The task is set for La2Zr2O7 (Fd-3m). At which strain along [001] under uniaxial stress does its effective electron mass come to 0.856 mₑ, within 0.006 mₑ? Calculations with PBE in CP2K 2026.2 are used to answer this. No settings other than 0, +1.5, +3 and +4.5 % can be used for the runs.

At +1.5 %, a first value of 0.901 mₑ is obtained. This result is too high. To find the direction, a second run is needed. At +4.5 %, it gives 0.797 mₑ.

The last two runs are joined by a straight line. It meets the target at about +2.8 %. At +3 %, the nearest setting, 0.858 mₑ is found. The target of 0.856 mₑ is met at +3 %, with 0.858 mₑ. All together, three runs were needed.